**Which of the crystals of three elements has the wanted longitudinal speed of sound**

The task: among 9 crystals of three elements, find one with a longitudinal speed of sound of 3.0 km/s, give or take 0.1 km/s. Each candidate is calculated separately with PBEsol, using VASP 6.6.1.

The candidates and their known mean atomic mass are as follows.

| candidate | structure | mean atomic mass (u) |
|---|---|---|
| Zn3BeS4 | P-43m | 41.7 |
| YHf2B6 | R-3m | 56.7 |
| Sc6GaTe2 | P-62m | 66.1 |
| Hg3TeS2 | P3m1 | 132.2 |
| Mg3PCl3 | Pm-3m | 30.0 |
| ZrAl2Cu | P4/nmm | 52.2 |
| BeCd3Te4 | P-43m | 107.1 |
| Mg3CdTe4 | P-43m | 87.0 |
| TaAlFe2 | Heusler | 79.9 |

Earlier results for crystals of three elements show that those with a higher mean atomic mass mostly have a lower longitudinal speed of sound. We use this to guide the choice. First up is TaAlFe2, with a result of 6.4 km/s. Since the result exceeds the target, the next candidate has a higher mean atomic mass. This is Hg3TeS2 (132.2 u), which gives 3.0 km/s. This crystal meets the target, and we have found it after two runs.